The question was which of 9 crystals with the cubic perovskite structure that contain oxygen had a density of states near the Fermi level of 0.317 states/eV per atom, within 0.010 states/eV per atom. The density of states near the Fermi level was calculated for one candidate at a time with PBE in SIESTA 5.4.2. The crystal structures had been relaxed with PBEsol before these calculations. The candidates are listed below with their known mean atomic mass.

```json
[
  {"candidate": "LaTiO3", "mean atomic mass (u)": 47.0},
  {"candidate": "LaFeO3", "mean atomic mass (u)": 48.6},
  {"candidate": "AlInO3", "mean atomic mass (u)": 38.0},
  {"candidate": "SrNbO3", "mean atomic mass (u)": 45.7},
  {"candidate": "SrCoO3", "mean atomic mass (u)": 38.9},
  {"candidate": "SrFeO3", "mean atomic mass (u)": 38.3},
  {"candidate": "SrVO3", "mean atomic mass (u)": 37.3},
  {"candidate": "BiFeO3", "mean atomic mass (u)": 62.6},
  {"candidate": "TiBiO3", "mean atomic mass (u)": 61.0}
]
```

The choice of candidates followed earlier results for crystals with the cubic perovskite structure that contain oxygen, in which a higher mean atomic mass mostly came with a higher density of states near the Fermi level.

For the first candidate, BiFeO3, the result was 0.479 states/eV per atom.

The value lay above the target, so LaFeO3, with a lower mean atomic mass (48.6 u), followed. It gave 0.447 states/eV per atom.

The result was too high, so a crystal with a lower mean atomic mass was taken next: SrCoO3, whose mean atomic mass is 38.9 u. It gave 0.642 states/eV per atom.

SrCoO3 went against the expected trend, moving away from the target, which showed that more than the mean atomic mass mattered. Since the value exceeded the target, the next candidate was SrVO3, with a lower mean atomic mass of 37.3 u. Its result was 0.310 states/eV per atom.

The crystal therefore met the requirement, and the search stopped here.